# Finding the thickness of a film with (111) faces that gives Rb2PdCl6 (Fm-3m) a chosen minimum direct gap

The task is to find the thickness of a film with (111) faces at which Rb2PdCl6 (Fm-3m) has a minimum direct gap of 1.58 eV, within 0.02 eV. Calculations with PBEsol, run in VASP 6.6.1, provide the answer. The available runs cover 5.7, 11.4, 17.1 and 22.7 Å and nothing in between.

At 11.4 Å, the first calculation yields 1.38 eV. This falls short of the target, but with only one result the direction is unclear. A second run at 22.7 Å gives 1.26 eV.

Since the result moved away from the target, the next run is at 5.7 Å, on the opposite side. It returns 1.57 eV. The value meets the target of 1.58 eV within the tolerance. The search is complete after three runs.